## Target volume per atom within a set of crystals of four elements

The aim is to find which of 15 crystals of four elements has a volume per atom of 25.597 Å³, to within 0.600 Å³. The volume per atom is calculated for one candidate at a time with PBEsol in GPAW.

The search is guided by the mean atomic mass, which is already known for all candidates:

| candidate | mean atomic mass (u) |
|---|---|
| NbAl4Ag2Mo (Pmm2) | 64 |
| NaAg2BiTe4 (I-42m) | 120 |
| Cs2KAgF6 (Fm-3m) | 53 |
| Si2Ge3Sn2C (Pm) | 65 |
| Hg4TeSe2S (P3m1) | 140 |
| CaHf2SnO6 (P4/mmm) | 61 |
| Zr10AlSi6Sn (P-31m) | 68 |
| AlGaTeS2 (Imm2) | 58 |
| MgInAgSn (F-43m) | 91 |
| AlGaBSb3 (P3m1) | 79 |
| Cu6BiPS8 (F-43m) | 55 |
| ZrTaV2Si4 (Pmmm) | 61 |
| TaCr2WP4 (Amm2) | 74 |
| ZrNb2Mo3C6 (P2/m) | 53 |
| Zn4Te2SeS (P3m1) | 78 |

Earlier results for crystals of four elements show that those with a higher mean atomic mass mostly have a larger volume per atom, and this guides the choice of candidates.

Hg4TeSe2S is taken first, and its volume per atom is 29.463 Å³.

With the value above the target, a candidate with a lower mean atomic mass is needed, and NaAg2BiTe4 (120 u) gives 35.040 Å³.

With NaAg2BiTe4 the value drifted away from the target instead of approaching it. This indicates that the mean atomic mass is not the whole story, and the search continues. Since the result is above the target, AlGaBSb3 is chosen next for its lower mean atomic mass of 79 u. Its result is 25.070 Å³.

The result is within tolerance of the target, which identifies this as the crystal sought.